Which biaxial strain in the (001) plane puts the density of Si2Ge (C2/c) at 3.521 g/cm³, allowing 0.010 g/cm³ either way? Runs with PBE in GPAW provide the answer. Runs were possible at a fixed set of values, namely -3.6, -2.4, -1.2 and 0 %.

The search begins at 0 %, which gives 3.314 g/cm³. A known effect guides the next step: stretching a crystal usually lowers its density. The value so far is too low. So the search moves to −1.2 %. That run gives 3.382 g/cm³.

The last two runs define a straight line. It hits the target at roughly −3.7 %. At −3.6 %, the nearest setting, the value is 3.521 g/cm³. This result is close enough to the target of 3.521 g/cm³. The search is over after three runs.